**Ga5In2P7 (R3m): volume per atom as a function of biaxial strain in the (0001) plane**

Calculations with PBE, performed in VASP, were used to establish at which biaxial strain in the (0001) plane the volume per atom of Ga5In2P7 (R3m) came to 22.922 Å³ within a tolerance of 0.050 Å³. Only the settings -1.5, -0.75, 0, +0.75 and +1.5 % were accessible to the calculations.

The initial setting was 0 %, for which 22.410 Å³ was obtained. The current value was too low, and because stretching a crystal usually gives it more volume, the search turned to the side this implied. At +1.5 % the result was 22.936 Å³. This value satisfied the tolerance set for the target, and the search finished after two runs in total.